Question: what pressure gives CaClF (P4/nmm) a minimum optical phonon frequency of 158.6 cm⁻¹, within 1.0 cm⁻¹? Runs at several settings with PBEsol in VASP answer it. Only the following settings can be run: 0, 2.5, 5 and 10 GPa.

A first calculation at 0 GPa gives 140.6 cm⁻¹. First run: extreme setting, value too low. Only the settings on one side remain, so 2.5 GPa comes next. Result: 153.9 cm⁻¹. Not far enough yet. The next setting, 5 GPa, lies further in the same direction and gives 158.8 cm⁻¹. This is within the tolerance, so the search stops here. For exactly 158.6 cm⁻¹, interpolation between the runs suggests a setting of about 4.90 GPa.